### The biaxial strain in the (001) plane required for a set density in In2ICl (Amm2)

Which biaxial strain in the (001) plane gives In2ICl (Amm2) a density of 4.61 g/cm³, to within 0.02 g/cm³? Calculations with rVV10 in Quantum ESPRESSO are used to find out. Consider only 0, +1.2, +2.4 and +3.6 %, since runs at any other setting are not possible here.

We begin at +1.2 % and obtain 4.64 g/cm³. The current result is too high. It is known that stretching a crystal usually lowers its density. The search therefore moves to +2.4 %, which gives 4.56 g/cm³. No available setting meets the tolerance. The target 4.61 g/cm³ falls between the results for +1.2 % and +2.4 %, which are adjacent settings. The closest result is 4.64 g/cm³, at +1.2 %. A straight line between the two results gives about +1.6 % for the target.